**Search among crystals of space group I4/mmm for a target volume per atom**

Calculations with PBE in VASP were run on 12 crystals of space group I4/mmm, one at a time, to find one whose volume per atom reached 18.8 Å³ within 0.5 Å³.

Known beforehand, the mean atomic mass of each candidate is listed below.

| candidate | mean atomic mass (u) |
|---|---|
| SnPb2S3 | 104.9 |
| Cd2TeO | 92.1 |
| Y2Te | 101.8 |
| ZnSn2N2 | 66.2 |
| InGe3S2 | 66.1 |
| Mg3Cd2S5 | 45.8 |
| MoSi3 | 45.1 |
| Si5O | 26.1 |
| In3P | 93.9 |
| SbS | 76.9 |
| Al2H | 18.3 |
| NaZr3 | 74.2 |

Guide for the choice: in earlier results for crystals of space group I4/mmm, those with a higher mean atomic mass mostly also had a larger volume per atom. First candidate: SnPb2S3. Its volume per atom came out as 26.5 Å³. Result too high. Moved to a lower mean atomic mass with InGe3S2 (66.1 u): 24.7 Å³. Above target, so the search went to Al2H, whose mean atomic mass of 18.3 u is lower. Result: 18.7 Å³. Its result lay within the tolerance, so this was the crystal looked for. The search ended after three runs.